This entry searches for the biaxial strain in the (110) plane at which SiC (zinc blende) has an electronic permittivity of 7.06, within 0.01. All runs use PBE in Quantum ESPRESSO. Runs are available only at 0, +0.75, +1.5 and +2.25 %.

At 0 %, the first run gives 6.96. The first run used the setting at the end of the range, and its value was too low. Only settings on one side remain. The next run uses +0.75 % and gives 6.99.

The last two runs, joined by a straight line, point to about +2.50 %. The closest available setting is +2.25 %, which gives 7.09. A straight line through the last two runs reaches the target at about +1.80 %. The nearest setting available is +1.5 %. It gives 7.04. Settings +1.5 % and +2.25 % bracket the target of 7.06. Both miss the tolerance. +1.5 % comes closest, with 7.04. The target would be reached at about +1.80 % on a straight line between them.